For PtPb4 (P4/nbm), I look for the biaxial strain in the (100) plane at which the density comes to 13.013 g/cm³, within 0.010 g/cm³, using PBEsol in GPAW. I can run the calculations at -2.25, -1.5, -0.75 and 0 % and at no other settings.

Starting at -0.75 %, I get a value of 12.913 g/cm³. At this point the result is too low, and stretching a crystal usually lowers its density. That points to -1.5 %, and the run there gives 13.008 g/cm³. That is within the tolerance, and the search stops here.